### Worked example: choosing from crystals of four elements by mean nearest-neighbour distance

The task is to find, among 12 crystals of four elements, a crystal whose mean nearest-neighbour distance is 2.518 Å within 0.030 Å. Each candidate is calculated in turn with r2SCAN, using the unnamed plane-wave code. For every candidate the mean atomic mass is known beforehand, as listed here.

```
candidate    structure  mean atomic mass (u)
BaCuAgO2          C2/c                  68.1
LiGaMo2O8          P-1                  33.0
VWSn2S8           C2/m                  60.7
Zr2NbAl3N6        P3m1                  36.7
Mg2Zr3TiO10         Cm                  33.1
Na2MgC2O6          R-3                  17.3
ZrNbSi8Ge2        Amm2                  46.2
LuAgSeS         I4_1md                  98.5
Mg2ZnCdO4           Pm                  36.3
AlGaIn2Se6          Cm                  80.0
Hf2NbGaO8          I-4                  54.0
Al4As2PN           R3m                  37.8
```

In earlier results for crystals of four elements, those with a higher mean atomic mass have mostly had a larger mean nearest-neighbour distance, so we choose candidates with this in mind.

For the first candidate, Al4As2PN, we obtain a mean nearest-neighbour distance of 2.226 Å.

Too low, so a higher mean atomic mass is wanted. We take VWSn2S8 (60.7 u), which yields 2.416 Å.

A linear estimate from the last two results points to a mean atomic mass of roughly 73.0 u. Among those not yet tried, BaCuAgO2 lies nearest with 68.1 u, and we obtain 2.028 Å.

Against expectation, BaCuAgO2 moves us away from the target, so the mean atomic mass alone cannot guide the choice. We go on. To bring the value up, we move to LuAgSeS, whose mean atomic mass of 98.5 u is higher. Its result is 2.700 Å.

That is too high, so we turn to a crystal with a lower mean atomic mass: AlGaIn2Se6, whose mean atomic mass is 80.0 u. It gives 2.528 Å.

This is the crystal that meets the target of 2.518 Å, and we stop after five runs.